## Searching crystals that contain gallium for a target effective hole mass

The question is which of 14 crystals that contain gallium has an effective hole mass of 0.14 mₑ, to within 0.02 mₑ. We answer it with LDA calculations in GPAW, one candidate at a time. We use crystal structures that were previously relaxed with HSE06.

Earlier calculations report the band gap of all candidates, and the table below summarises these values.

```
candidate	structure	band gap (eV)
AlGaIn3P5	C222_1	0.95
AlGa3As2P2	P-1	0.38
Al5Ga3As4P4	Cm	0.39
GaBN2	P-4m2	3.11
AlGaTeS2	P4_3	2.19
Al3GaIn6P10	C2	1.02
AlGa2As2P	Imm2	1.15
RbGaSbH	P3m1	0.52
Ga2AsP	P2_1/m	0.35
ZnGaCuS3	Cm	0.41
GaAlP2	P3m1	1.46
GaSiO3	P-31m	3.79
GaAlAs2	P3m1	0.72
Al3GaAs2P2	P-1	0.40
```

The choice follows a trend from earlier results for crystals that contain gallium: those with a larger band gap mostly show a larger effective hole mass.

We start with Al5Ga3As4P4, whose effective hole mass comes out at 0.29 mₑ. Since the result is too high, the next candidate has a smaller band gap. For Ga2AsP (0.35 eV), we obtain 0.14 mₑ. This crystal therefore matches the target of 0.14 mₑ, and the search stops after two runs.